# Finding the strain along a shortest lattice vector under uniaxial stress at which Bi5SbTe8Se (single layer) attains a chosen minimum direct gap

Using PBEsol in VASP, I searched for the strain along a shortest lattice vector under uniaxial stress at which the calculated minimum direct gap of Bi5SbTe8Se (single layer) equals 1.086 eV to within 0.005 eV. Calculations can be carried out only at the following settings: -0.75, 0, +0.75 and +1.5 %.

The initial calculation at +0.75 % resulted in 1.024 eV.

The result is too low, but one point cannot show the direction of change, so I added a run at 0 %. This gave 1.058 eV.

A linear estimate from the last two runs places the target near -0.62 %. I therefore ran at -0.75 %, the closest setting available, and obtained 1.085 eV.

With this value inside the tolerance, I stopped the search after three runs in total.